The maximum zone-centre phonon frequency without LO shift across elemental crystals and the crystal closest to a target

Which of these 8 elemental crystals has a maximum zone-centre phonon frequency without LO shift of 247.9 cm⁻¹, within 5.0 cm⁻¹? We calculate the maximum zone-centre phonon frequency without LO shift one candidate at a time with HSE06 in the unnamed code.

For each candidate, the mean nearest-neighbour distance is already known from earlier calculations, as listed here.

```
candidate	mean nearest-neighbour distance (Å)
Ir (hcp)	2.697
Bi (R-3m)	3.057
Sn (I4_1/amd)	3.041
Te (P3_121)	2.794
Sn (diamond)	2.839
C (diamond)	1.535
Ti (P6/mmm)	2.695
Ti (hcp)	2.869
```

Earlier results for elemental crystals show that those with a larger mean nearest-neighbour distance mostly have a lower maximum zone-centre phonon frequency without LO shift. We use this to choose the next candidate.

The first candidate is C, and its maximum zone-centre phonon frequency without LO shift comes out as 1371.7 cm⁻¹.

That is too high, so the next pick has a larger mean nearest-neighbour distance: Sn (diamond), at 2.839 Å. It gives 194.8 cm⁻¹.

Fit a straight line to the last two results and the target falls at a mean nearest-neighbour distance of roughly 2.780 Å. We take Te, with 2.794 Å, and get 157.4 cm⁻¹.

Te broke the pattern and moved away from the target. Mean nearest-neighbour distance is only a guide, and we continue the search. Since that is too low, we choose Ti (P6/mmm), with a smaller mean nearest-neighbour distance of 2.695 Å, and obtain 250.9 cm⁻¹.

This is the crystal we were after, found after four runs.